The task here is to find the share of Ti replaced by Ta that brings the distance to the site's neighbours of TiS2 (sheet) to 2.438 Å, with a tolerance of 0.001 Å. The answer comes from calculations with PBEsol using GPAW. Calculations are available only at the following settings: 0, 6.25, 11.11 and 25 %.

The first run, at 0 %, gives 2.405 Å. Since the first run already sat at one end of the range of settings and its value was too low, the remaining candidates all lie on one side of it. Of these, 11.11 % comes next, and it gives 2.435 Å.

We are closer now, though not yet there, so we go on in the same direction to 25 %. This gives 2.438 Å. That is close enough to 2.438 Å, and the search stops after three runs.